# Pressure as a means to set the mean nearest-neighbour distance of Pb2SeS (R-3m)

At which pressure does the mean nearest-neighbour distance of Pb2SeS (R-3m) come to 2.95 Å, within 0.01 Å? This is answered with PET-OMat-S in UPET. Values can be obtained at 0, 1.5, 3 and 4.5 GPa, but not in between.

The search starts at 0 GPa. This gives 3.04 Å. So far the value is too high. It is known that pressure usually brings the atoms closer together. The search therefore moves to 1.5 GPa, which gives 3.01 Å. By a linear estimate from the last two runs, the target lies at about 4.5 GPa. The next run is at 4.5 GPa, the closest setting. It gives 2.96 Å. That is within the tolerance, so no further run is needed.

The table that follows summarises the runs. Their order is the order of calculation.

\begin{tabular}{lr}
\hline
pressure (GPa) & mean nearest-neighbour distance (Å) \\
\hline
0 & 3.04 \\
1.5 & 3.01 \\
4.5 & 2.96 \\
\hline
\end{tabular}